Which of 9 crystals that contain zinc has a minimum direct gap of 3.5 eV, within 0.1 eV? Candidates are calculated one at a time with rMGGAC in VASP 6.6.1. Structure relaxation was done separately, with r2SCAN. The mean atomic mass of each candidate is already known:

```
candidate        structure  mean atomic mass (u)
ZnSe           zinc blende                    72
Zn2TeS                 R3m                    73
CsZnSb               P-6m2                   107
ZnGeO3                 R-3                    37
ZnSe             NiAs type                    72
CsZnAs               P-6m2                    91
ZnAu2GeTe2Se2           P1                   118
CsZnP                P-6m2                    76
Mg3Zn2O5              Immm                    28
```

Within crystals that contain zinc, candidates with a higher mean atomic mass have mostly shown a smaller minimum direct gap in earlier results, which directs the selection.

1. Mg3Zn2O5 comes first and gives 3.9 eV.
2. The result lies above the target, so the search moves to a higher mean atomic mass. ZnGeO3, at 37 u, gives 3.6 eV.

This crystal is the one sought, and the search ends.